Adjustment of the band gap of Si5SnC6 (P3m1) by variation of the biaxial strain in the (10-10) plane

The band gap of Si5SnC6 (P3m1) is to be brought to 1.82 eV, within 0.01 eV, by choice of the biaxial strain in the (10-10) plane. Runs at several settings are calculated with GFN1-xTB in tblite. No settings other than -3.6, -2.4, -1.2 and 0 % are accessible for the runs.

The first run is made at 0 %, and 1.84 eV is obtained. Too high a value was returned by the first run, made at an extreme setting. This left settings on a single side, of which -2.4 % was taken next. It gave 1.79 eV. From a straight line through the last two results, the target is expected near -1.0 %. The run is made at -1.2 % and gives 1.82 eV. With this, the target of 1.82 eV is met within the tolerance, and the search is ended.